### Screening crystals of space group C222 by band gap

Which of the 11 crystals of space group C222 has a band gap of 5.3 eV, within 0.2 eV, is found by calculating candidates in turn with PBE0@PBE in GPAW. The geometries come from an earlier relaxation with r2SCAN.

The mean atomic mass is already known for each candidate and is listed below.

```
candidate  mean atomic mass (u)
HfSn3O8                   55.22
In6AsP5                   76.56
Si2CO6                    18.24
Si2SnO6                   30.10
ZrSi2O6                   27.04
Ga6AsP5                   54.01
HfSi2O6                   36.74
Al3SbAs2                  58.76
Si2GeO6                   24.98
ZrGe2O6                   36.94
Al6AsP5                   32.64
```

In earlier results for crystals of space group C222, the mean atomic mass and the band gap mostly move in opposite directions: a higher mean atomic mass, a smaller band gap. This trend guides the search among the candidates. ZrSi2O6 is calculated first and gives 7.5 eV. Too high, so a higher mean atomic mass is chosen: HfSi2O6, at 36.74 u. Result: 7.5 eV. The last result is too high, so the next candidate has a higher mean atomic mass: Ga6AsP5, with 54.01 u. It gives 2.8 eV. Since the value is below the target, we move to a lower mean atomic mass and take ZrGe2O6, whose mean atomic mass is 36.94 u. The result is 6.8 eV. After four runs, the search stops here. The rule and the results so far place the mean atomic mass of the wanted crystal between 36.94 u and 54.01 u. No untried candidate has a mean atomic mass in that range. The closest value came from ZrGe2O6, with 6.8 eV.